# Finding the pressure that gives BeSe (zinc blende) a set density

Using UPET 0.3.1 with PET-OMAD-S, we change the pressure for BeSe (zinc blende) until its density lies within 0.030 g/cm³ of 4.525 g/cm³. Runs can be done only at 0, 4, 8 and 12 GPa.

At 0 GPa, the first result is 4.326 g/cm³. The value so far is too low. Since pressure raises the density, the next setting is 8 GPa, which gives 4.725 g/cm³. A straight line through the last two results points to roughly 4.0 GPa. We take 4 GPa, the nearest setting available, and get 4.538 g/cm³. That meets the target 4.525 g/cm³ within the tolerance. Search complete after three runs.

The table lists all runs described above in the order in which they were made.

| pressure (GPa) | density (g/cm³) |
|---|---|
| 0 | 4.326 |
| 8 | 4.725 |
| 4 | 4.538 |